# Screening crystals of space group P2/m that contain nitrogen for a wanted value of the shear modulus

This experiment searches 14 crystals of space group P2/m that contain nitrogen for a shear modulus of 103.75 GPa, allowing 3.00 GPa either way. Each candidate is calculated separately with PET-MAD-S 1.6, using UPET.

Before the search starts, the volume per atom of the candidates is already available from earlier calculations. The values are collected here.

```
candidate   volume per atom (Å³)
ZrHfTiN3                   11.13
Hf3Nb3CN5                  11.37
ZrHf5N6                    11.72
Y6ScAlN8                   13.52
ZrTi2N3                    10.49
NbMo3N4                    10.21
Y6ScGaN8                   13.66
VMo3N4                      9.71
Sc3GaIn2N6                 11.42
YSc8GaN10                  11.46
Ta6CN5                     10.81
Ti2TaNbN4                  10.09
La4H3N3                    17.16
TaMo3N4                    10.21
```

The choice of candidates is guided by a trend seen in earlier results for crystals of space group P2/m that contain nitrogen: where the volume per atom is larger, the shear modulus is mostly lower.

Candidate 1 is ZrHf5N6, giving 130.66 GPa.

The value is too high, so the search turns to a larger volume per atom: Y6ScAlN8, at 13.52 Å³, gives 103.35 GPa.

That is within the tolerance, so this is the crystal the search was meant to find.